Finding the pressure that gives ZnSe (zinc blende) a chosen volume per atom

The question here is at which pressure the volume per atom of ZnSe (zinc blende) reaches 22.22 Å³, within 0.03 Å³. We answer it with PBEsol calculations in VASP. Keep in mind that runs are possible only at 0, 0.5, 1 and 2 GPa, and at no other setting.

A first run at 0 GPa gives 22.40 Å³.
Here the physics tells us where to go: pressure lowers the volume per atom. Our value is too high, so we step to 1 GPa and get 22.07 Å³.
If we draw a straight line through the last two points, it hits the target near 0.55 GPa. So we run at 0.5 GPa, the closest available setting, and get 22.24 Å³.
This is close enough to 22.22 Å³, and we can stop after three runs.

The table below lists every run from this section, in the order we ran them.

```
pressure (GPa)  volume per atom (Å³)
0                              22.40
1                              22.07
0.5                            22.24
```